SiS2 (I-42d): strain along [100] under uniaxial stress needed for a given volume per atom

Target: a volume per atom of 22.75 Å³ (within 0.03 Å³) for SiS2 (I-42d). The strain along [100] under uniaxial stress is varied and each setting is calculated with PBE in SIESTA 5.4.2. The answer is limited to the computed settings, which are -4.5, -3, -1.5 and 0 %.

First run: 0 %, giving 22.97 Å³.

The current result is too high, and stretching a crystal usually gives it more volume. The search therefore moves to -1.5 %. This gives 22.73 Å³. This value is close enough to 22.75 Å³, so no further runs are needed. Total: two runs.